Which of these 12 crystals of space group P-4m2 has a Young's modulus of 58.7 GPa, give or take 5.0 GPa? We work through them one by one with PET-MAD-S 1.6 runs in UPET 0.3.1. Below is the mean nearest-neighbour distance per candidate, as found in earlier calculations.

| candidate | mean nearest-neighbour distance (Å) |
|---|---|
| GaInBiAs | 2.634 |
| GaAlP2 | 2.365 |
| MgZnO2 | 1.970 |
| GeSn3 | 2.729 |
| MgNb6In | 2.725 |
| CdPbAs2 | 2.662 |
| TiSiC2 | 1.936 |
| MgZnSe2 | 2.493 |
| Hg2SeS | 2.607 |
| AlIn5As6 | 2.599 |
| Zn2PbP2 | 2.601 |
| Nb6AlGa | 2.662 |

Among crystals of space group P-4m2, a larger mean nearest-neighbour distance mostly goes with a lower Young's modulus in earlier results. We use that to guide the choice.

First candidate: TiSiC2, with a Young's modulus of 214.8 GPa.

Since the value exceeds the target, the next candidate is CdPbAs2, whose mean nearest-neighbour distance is larger at 2.662 Å. Its result is 49.6 GPa.

Drawing a straight line through the two latest points suggests a mean nearest-neighbour distance near 2.622 Å. So next is GaInBiAs (2.634 Å): 62.1 GPa.

That matches 58.7 GPa within the tolerance, so this is our crystal.